Which of the crystals with the fcc structure has the wanted longitudinal speed of sound?

In this part we want to find which of 11 crystals with the fcc structure has a longitudinal speed of sound of 6.28 km/s, within 0.10 km/s. The longitudinal speed of sound is calculated for one candidate at a time with PBEsol in VASP.

From earlier calculations we already know the mean nearest-neighbour distance for every candidate. These values are shown here:

```
candidate  mean nearest-neighbour distance (Å)
Ru                                        2.66
Pb                                        3.49
Mg                                        3.18
Ir                                        2.71
Pt                                        2.77
Pd                                        2.74
Ag                                        2.87
Ni                                        2.45
Cu                                        2.52
Au                                        2.89
Mn                                        2.45
```

Our choice was guided by earlier results for crystals with the fcc structure, where those with a larger mean nearest-neighbour distance mostly have a lower longitudinal speed of sound.

For Au, our first candidate, we get a longitudinal speed of sound of 3.29 km/s. This is too low, so next we tried a crystal with a smaller mean nearest-neighbour distance: Ni, whose mean nearest-neighbour distance is 2.45 Å. It gives 6.29 km/s. So this is the crystal we were looking for.